# Selecting from crystals that contain aluminium by band gap

Among 16 crystals that contain aluminium, a crystal with a band gap of 9.13 eV, within 0.20 eV, is sought. Candidates are calculated one after another with G0W0@PBEsol, using VASP 6.6.1. Prior to these calculations, the structures had been relaxed with PBEsol.

For all candidates, the mean atomic mass is available beforehand, as listed below.

```
candidate   structure  mean atomic mass (u)
AlGa3AsP3         R3m                 50.50
GaAlSb2         P-4m2                 85.06
AlIn5P6         P-4m2                 65.58
AlIn3N4         P-43m                 53.43
AlPO4             I-4                 20.33
Al3As2P          P3m1                 43.63
AlIn3O6            R3                 46.74
AlB3As4         P-43m                 44.89
YScAlN3          I4mm                 33.81
AlGa3P4          Amm2                 45.01
Rb2AlAuF6       Fm-3m                 50.89
Al4SbAs2P          Pm                 51.31
Sc2AlGaO6          R3                 28.26
AlGa3As2P2      P-4m2                 55.99
Al4Sb3As         P3m1                 68.52
Al2SbAs          P3m1                 62.66
```

Earlier results show a trend for crystals that contain aluminium: those with a higher mean atomic mass mostly have a smaller band gap. Candidates are chosen with this in mind.

Beginning with AlIn5P6, the calculation yields a band gap of 1.51 eV. To bring the result up, a candidate with a lower mean atomic mass is needed. The next calculation is for AlPO4, with a mean atomic mass of 20.33 u, and gives 9.02 eV. The crystal thus meets the target of 9.13 eV, and the search concludes.